For ZnS (zinc blende), we look for the pressure that brings the band gap to 2.60 eV, within 0.02 eV. The runs are done with r2SCAN in Quantum ESPRESSO. The crystal structures had been relaxed with PBE before these calculations. Runs can only be done at 0, 1.5, 3 and 6 GPa. Nothing in between is available.

At 0 GPa, the first calculation yields 2.50 eV.

Run 1 was at an end of the available range. The value was too low. The search continues on the one remaining side. Setting 3 GPa gives 2.68 eV.

The linear estimate from the last two runs puts the target near 1.7 GPa. We run at 1.5 GPa, the closest setting, and obtain 2.59 eV.

The target of 2.60 eV is met within the tolerance, and the search finishes after three runs.